The target was a minimum direct gap of 0.7 eV, within 0.1 eV, and the candidates were 10 sheets that contain iodine. I calculated them one at a time with PBE+D3(BJ) in the unnamed code. Values of mean nearest-neighbour distance for all candidates were available from earlier calculations, as follows:

| candidate | form | mean nearest-neighbour distance (Å) |
|---|---|---|
| BiSbS2I2 | single layer | 2.757 |
| LaBiI2O2 | 3 layers | 2.724 |
| MgCdI4 | single layer | 2.941 |
| SrIF | 2 layers | 2.810 |
| CaCdI4 | 2 layers | 3.038 |
| LaYI2O2 | single layer | 2.647 |
| Hg3AsSe3SI | 2 layers | 2.525 |
| Bi2I5Br | 2 layers | 3.022 |
| PbI2 | single layer | 3.245 |
| NbI2O | 3 layers | 2.344 |

I relied on a trend seen in earlier results for sheets that contain iodine: a larger mean nearest-neighbour distance mostly came with a larger minimum direct gap.

1. I started with Bi2I5Br, which gave 2.4 eV.
2. The result was above the target, so the next candidate needed a smaller mean nearest-neighbour distance. I chose LaYI2O2 (2.647 Å), which gave 3.7 eV.
3. The step to LaYI2O2 led away from the target, against expectation, so the mean nearest-neighbour distance did not tell the whole story. The search continued. Since the value was too high, I went for NbI2O, with a smaller mean nearest-neighbour distance of 2.344 Å. It came out at 0.8 eV.

The result was within the tolerance, so the search among the crystals ended here after three runs.